The task is to find a minimum direct gap of 0.93 eV, within 0.05 eV, among 10 crystals that contain arsenic. Candidates are calculated one at a time using WC in SIESTA 5.4.2.

For each candidate, the volume per atom is known from earlier calculations and is shown below.

| candidate | structure | volume per atom (Å³) |
|---|---|---|
| GaInAsP | R3m | 24.544 |
| Al4GaAsP4 | R3m | 21.195 |
| Al3As2P | Imm2 | 22.436 |
| Si3As4 | P-43m | 21.684 |
| Ga2AsP | R3m | 21.829 |
| Na3As | P6_3/mmc | 25.109 |
| AlGa2As3 | I-4m2 | 23.146 |
| Al2Ga3Sb3As2 | Cm | 26.645 |
| Al4In2As3P3 | Cm | 23.628 |
| Ga3SbAsP | Imm2 | 24.115 |

Candidates are chosen using a trend seen in earlier results for crystals that contain arsenic. Those with a larger volume per atom mostly show a smaller minimum direct gap.

First, Ga3SbAsP: the result is 0.20 eV.

The value is short of the target, so we pick Ga2AsP, whose volume per atom is smaller at 21.829 Å³. The calculation gives 0.91 eV.

This crystal falls within the tolerance and is therefore the match. The search took two runs.